The goal is an electron affinity of 4.089 eV, with a tolerance of 0.070 eV, among 11 films with (010) faces. We work through them one by one with PBEsol calculations in VASP 6.6.1. Earlier calculations give us the band gap for each candidate. They are collected here:

```
candidate        crystal structure    film  band gap (eV)
MgCd2Te2Se(010)                 Cm   4.5 Å           2.27
LaCN2Cl(010)                P2_1/m   4.0 Å           3.68
Ga2InAs3(010)               Cmc2_1   7.1 Å           1.02
HfTiO4(010)                 P2_1/m   7.7 Å           3.84
Sr2CN2Cl2(010)                C2/m   4.2 Å           3.32
Zn2SeS(010)                 Pmc2_1   6.7 Å           1.84
Ga5As3P2(010)                   Cm   7.9 Å           0.98
AlGaInP3(010)                 Imm2   9.9 Å           0.85
ScAlCu2O4(010)                C2/m   7.6 Å           1.95
AlIn5As6(010)                   Cm  12.7 Å           0.74
MgZnCd2S4(010)                  Cm   8.0 Å           2.34
```

The choice is guided by earlier results for films with (010) faces, in which a larger band gap mostly came with a smaller electron affinity. So we try AlGaInP3(010) first, and the electron affinity is 4.474 eV. We're over the target, so the next candidate should have a larger band gap. Ga2InAs3(010) has 1.02 eV, and it comes out at 3.929 eV. Since that's too low, we look for a smaller band gap. For Ga5As3P2(010) the band gap is 0.98 eV, and the result is 4.133 eV. This is close enough to the target of 4.089 eV, so the search can stop with this crystal.